### Candidates from crystals of the CdI2 type with a required minimum optical phonon frequency

The question here is which of 11 crystals of the CdI2 type has a minimum optical phonon frequency of 226 cm⁻¹, within 6 cm⁻¹. The minimum optical phonon frequency is calculated one candidate at a time with PBE+D3(BJ) in GPAW 26.7.0. Previous calculations have established the volume per atom of each candidate. These values are collected here.

| candidate | volume per atom (Å³) |
|---|---|
| SnS2 | 22.43 |
| HfTe2 | 28.42 |
| PdTe2 | 23.69 |
| NbSe2 | 20.56 |
| IrTe2 | 23.48 |
| PtS2 | 17.21 |
| SnSe2 | 25.47 |
| Al2Sn | 19.93 |
| SnTe2 | 30.13 |
| TaS2 | 18.46 |
| IrSe2 | 19.35 |

Among crystals of the CdI2 type, a larger volume per atom has mostly gone together with a lower minimum optical phonon frequency in earlier results. The search uses this as a guide.

For HfTe2, the first crystal calculated, the result is 104 cm⁻¹. That is below the target, so we choose NbSe2, whose volume per atom of 20.56 Å³ is smaller. It gives 151 cm⁻¹. This is too low, so a crystal with a smaller volume per atom is next: PtS2, whose volume per atom is 17.21 Å³. It gives 295 cm⁻¹. From a linear estimate through the last two results, the target lies near a volume per atom of 18.82 Å³. The closest remaining candidate is TaS2, at 18.46 Å³, which gives 228 cm⁻¹. This crystal is the one sought, and the search ends with four runs in total.